**Which of the crystals of space group C2/m has the required formation energy**

Which of 9 crystals of space group C2/m has a formation energy of -0.77 eV/atom, within 0.07 eV/atom? To answer this, we calculate the formation energy of one candidate after another with PBE in VASP.

The table below gives the mean atomic mass of every candidate, which is known beforehand.

```
candidate   mean atomic mass (u)
Rb2LaLuS4                     77
Ta2Zn2O7                      55
Ni3Bi4                       145
Mg3SbAs                       54
Al2Ga2GeO8                    30
Pt4SiGe                      147
Al4Pt3                        99
YAl5N6                        26
V2NiS4                        41
```

The choice is guided by a tendency seen in earlier results for crystals of space group C2/m: a higher mean atomic mass mostly goes with a higher formation energy.

The search starts at Ta2Zn2O7, whose calculated formation energy is -2.27 eV/atom.

This is too low, so a crystal with a higher mean atomic mass is taken next: Ni3Bi4, with a mean atomic mass of 145 u. It gives 0.01 eV/atom.

As the result is too high, we proceed to Al4Pt3, whose mean atomic mass of 99 u is lower. The calculation gives -0.76 eV/atom.

This meets the requirement, and the search is complete after three runs.